## Searching antimony-doped crystals for a target substitution energy

Which of these 11 antimony-doped crystals reaches a substitution energy of 1.115 eV, to within 0.100 eV? To find out, we run r2SCAN calculations in the unnamed code, one crystal after another.

From earlier calculations, the distance to the site's neighbours of every candidate is already known:

\begin{tabular}{lrrr}
\hline
candidate & crystal structure & defect & mean distance to neighbours (Å) \\
\hline
CoCu2SnS4 & I-42m & Sb-doped, cell of 32 atoms & 2.65 \\
MnCd3Te4 & Pmm2 & Sb-doped, cell of 32 atoms & 2.77 \\
Si4GeSn2C5 & Cm & Sb-doped, cell of 36 atoms & 2.18 \\
Si2GeSnC2 & P3m1 & Sb-doped, cell of 54 atoms & 2.44 \\
Y5Si3 & P6\_3/mcm & Sb-doped, cell of 32 atoms & 3.28 \\
Ga2Se3 & I4\_1md & Sb-doped, cell of 40 atoms & 2.63 \\
Mg2SiO4 & spinel & Sb-doped, cell of 56 atoms & 2.31 \\
Nb4As3P & Cm & Sb-doped, cell of 48 atoms & 2.70 \\
SiGe4Sn5 & R3m & Sb-doped, cell of 30 atoms & 2.83 \\
Zn3Ga2Se6 & R3 & Sb-doped, cell of 33 atoms & 2.58 \\
AlRu & CsCl type & Sb-doped, cell of 32 atoms & 2.78 \\
\hline
\end{tabular}

Earlier results for antimony-doped crystals show that those with a larger distance to the site's neighbours mostly have a lower substitution energy. This guides which candidate to try next.

We start with Sb-doped Nb4As3P, which gives 2.313 eV.

Too high, so we pick a candidate with a larger distance to the site's neighbours. Sb-doped SiGe4Sn5 has 2.83 Å and gives 0.330 eV.

A linear estimate from the last two results points to a distance to the site's neighbours of roughly 2.78 Å. We take Sb-doped AlRu, at 2.78 Å the nearest one left, and obtain 1.535 eV.

This is where the search stops. Judging by the results and the guiding rule, a matching crystal would have a distance to the site's neighbours somewhere between 2.78 Å and 2.83 Å. Among the candidates not yet tried, none lies there. The closest result so far is 1.535 eV, for Sb-doped AlRu.